### Search among single layers for a given electron affinity

Which of 10 single layers had an electron affinity of 4.95 eV, to within 0.09 eV, was determined by calculating one candidate at a time with PBE in Quantum ESPRESSO 7.5. The geometries used here came from an earlier relaxation with PBEsol.

Values of the band gap, taken from earlier calculations, were available for all candidates and are listed below.

| candidate | band gap (eV) |
|---|---|
| HfSeS | 0.742 |
| HgPSe2S | 1.456 |
| GeSnS4 | 1.000 |
| GeBr2 | 2.312 |
| GeSnSe3S | 0.275 |
| Sn4S3O | 1.544 |
| PtS2 | 1.830 |
| Sb2S3 | 1.375 |
| Ba3SO6 | 3.034 |
| PbBi2Te4 | 1.057 |

For single layers, earlier results showed that the electron affinity was mostly smaller where the band gap was larger. The search made use of this.

First, PbBi2Te4 was calculated, giving 4.30 eV.

A result that low called for a smaller band gap. The next candidate, HfSeS, with a band gap of 0.742 eV, gave 5.00 eV.

The result matched the target of 4.95 eV within the tolerance, so this crystal was the one sought.